Using PBEsol in the unnamed plane-wave code, we search for the share of N replaced by C at which the lattice parameter a of Ta3Nb4VN8 (Cm) equals 16.240 Å within 0.020 Å. Only the settings 0, 25, 62.5, 75 and 100 % are available for runs.

We start at 0 % and obtain 16.139 Å.

Result of the first run: too low, at the end of the range of settings. The search therefore continues on the one remaining side, with 25 %, which gives 16.237 Å. This is within tolerance of the target, so the search ends.